Which biaxial strain in its plane gives MoS2 (single layer) the wanted minimum optical phonon frequency

Question: at which biaxial strain in its plane does the minimum optical phonon frequency of MoS2 (single layer) reach 269.40 cm⁻¹, within 0.70 cm⁻¹? Calculations with PBE in VASP answer it. Runs are available only at 0, +1, +2 and +4 %.

Starting at 0 % gives 276.62 cm⁻¹. Since the first value was too high and came from an end setting, the search can only move one way. It moves to +1 %, which gives 273.51 cm⁻¹.

A linear estimate from the last two runs puts the target at about +2.3 %. The next run is at +2 %, the nearest setting. Result: 269.75 cm⁻¹. That is close enough to 269.40 cm⁻¹. Search done after three runs.